The goal is a maximum zone-centre phonon frequency without LO shift of 407.6 cm⁻¹, within 20.0 cm⁻¹, and the candidates are 9 crystals that contain germanium. Calculations with SevenNet-l3i5 in SevenNet 0.13.0 are done for one candidate at a time.

The following table gives the volume per atom of the candidates, based on earlier calculations.

| candidate | structure | volume per atom (Å³) |
|---|---|---|
| Co3IrSi3Ge | R3 | 12.0 |
| BaZr2GeO6 | Pmm2 | 15.2 |
| Co3PtSiGe3 | Pm | 13.8 |
| MgAu4Ge | P-6m2 | 18.2 |
| Ni4Si3Ge | R3 | 11.9 |
| Mg4ZrGeO8 | C2/m | 11.5 |
| SiGe6O8 | P6_3mc | 17.1 |
| Ge3Sn3As8 | R3 | 26.6 |
| TiWGe | I4mm | 15.6 |

For crystals that contain germanium, earlier results indicate that the maximum zone-centre phonon frequency without LO shift is mostly lower where the volume per atom is larger. The choice of candidates follows this trend. The search begins with TiWGe. Its maximum zone-centre phonon frequency without LO shift is 251.3 cm⁻¹. The result is below the target. We therefore move to a crystal with a smaller volume per atom, namely Co3IrSi3Ge (12.0 Å³), which gives 401.2 cm⁻¹. That value is close enough to 407.6 cm⁻¹, so this crystal is the one sought, found after two runs.